Among 9 films that contain oxygen, we want the one that reaches an electron affinity of 4.008 eV, within 0.100 eV. We compute the electron affinity with LDA in SIESTA, one crystal after another. The geometry comes from another method: we relax each crystal structure with PBEsol before computing anything else.

Earlier calculations already give the band gap of each candidate, so we list them here.

<table>
<tr><th>candidate</th><th>crystal structure</th><th>film</th><th>band gap (eV)</th></tr>
<tr><td>HfSiO4(110)</td><td>I4_1/amd</td><td>4.6 Å</td><td>3.891</td></tr>
<tr><td>YAlO3(11-20)</td><td>R-3c</td><td>7.9 Å</td><td>3.978</td></tr>
<tr><td>MgGeO3(001)</td><td>C2/m</td><td>12.5 Å</td><td>2.348</td></tr>
<tr><td>Ge2N2O(010)</td><td>Cmc2_1</td><td>5.8 Å</td><td>1.522</td></tr>
<tr><td>SiGeO4(010)</td><td>Cmmm</td><td>9.2 Å</td><td>1.933</td></tr>
<tr><td>ZnWO4(001)</td><td>P2/c</td><td>7.4 Å</td><td>2.023</td></tr>
<tr><td>MgZnO2(001)</td><td>I4_1/amd</td><td>4.3 Å</td><td>1.524</td></tr>
<tr><td>LiNiO2(100)</td><td>C2/m</td><td>4.7 Å</td><td>0.165</td></tr>
<tr><td>Al2O3(001)</td><td>C2/m</td><td>5.5 Å</td><td>3.046</td></tr>
</table>

If we look at earlier results for films that contain oxygen, a larger band gap mostly comes with a smaller electron affinity. We choose the next candidate with that in mind. First up is YAlO3(11-20). It comes out at 2.753 eV. That is too low, so we pick a crystal with a smaller band gap: Al2O3(001), at 3.046 eV, which gives 3.958 eV. This crystal meets 4.008 eV, and we need to look no further.